### Locating a wanted density among crystals that contain tin

This section seeks, among 11 crystals that contain tin, a crystal whose density equals 5.58 g/cm³ to within 0.20 g/cm³, with each candidate calculated in turn using LDA as implemented in VASP 6.6.1. Each candidate's mean atomic mass is available beforehand and is given in the following table.

```
candidate	structure	mean atomic mass (u)
Si2Ge3Sn	I-4m2	65.5
PdSnSb2	R3m	117.2
Cs2SnPbI6	Pmc2_1	135.3
Mn2MoSnO7	Cm	39.7
CoAg5Sn2	Pmm2	104.5
InCu6Sn	P-6m2	76.9
Si5Sn3	R3m	62.1
SrTi2SnO6	Fm-3m	39.8
CoSnSb2	R3m	105.3
SnTe2	Fd-3m	124.6
Mg2Sn	antifluorite	55.8
```

Among crystals that contain tin, a higher mean atomic mass has mostly gone together with a higher density in earlier results, which provides a guide for the search.

The first candidate is InCu6Sn, and its density is calculated to be 9.59 g/cm³. Since this is too high, a crystal with a lower mean atomic mass is taken next: Mn2MoSnO7, with a mean atomic mass of 39.7 u, which gives 4.93 g/cm³. Drawing a straight line through the two most recent results places the target near a mean atomic mass of 44.9 u, so SrTi2SnO6, the closest of those left at 39.8 u, is calculated next and yields 5.72 g/cm³. The search concludes with SrTi2SnO6, which reaches 5.72 g/cm³ and so meets the target of 5.58 g/cm³ after three runs.